# Which of the crystals that contain copper has the wanted degree of spin polarisation near the Fermi level

We search 13 crystals that contain copper for a degree of spin polarisation near the Fermi level of 81.8 %, within 3.0 %. Candidates are calculated one by one with SCAN in VASP. All crystal structures had been relaxed with PBEsol before these calculations.

As a guide, here is the known mean atomic mass of every candidate.

| candidate | mean atomic mass (u) |
|---|---|
| AlFeCu3Pd3 (P-4m2) | 74 |
| CoCuRu (P3m1) | 75 |
| Co2CuAg (P2/m) | 72 |
| Mg2Cu3O5 (I-4m2) | 32 |
| FeCu (WC type) | 60 |
| GaInCuO4 (R3m) | 45 |
| Ni3Cu4 (I4/mmm) | 61 |
| Co3Cu (P-3m1) | 60 |
| Fe2CuPtB4 (Pm) | 52 |
| TiNbCu3 (I4mm) | 66 |
| CoCu (CsCl type) | 61 |
| CoCu (P4/nmm) | 61 |
| In2CoCu (P-6m2) | 88 |

A guide for crystals that contain copper: when the mean atomic mass is higher, the degree of spin polarisation near the Fermi level is mostly lower. Earlier results show this.

CoCu (CsCl type) is tried first. Its degree of spin polarisation near the Fermi level is 65.3 %. The result falls short of the target, so a lower mean atomic mass is needed. Fe2CuPtB4 has 52 u and gives 23.0 %. The result for Fe2CuPtB4 moved away from the target, against the rule of thumb. So mean atomic mass is not all that counts. The search goes on. Since the value is too low, the next candidate has a lower mean atomic mass. That is Mg2Cu3O5, with 32 u. Its result is 83.5 %. The target was 81.8 %, and this crystal meets it. We stop after three runs.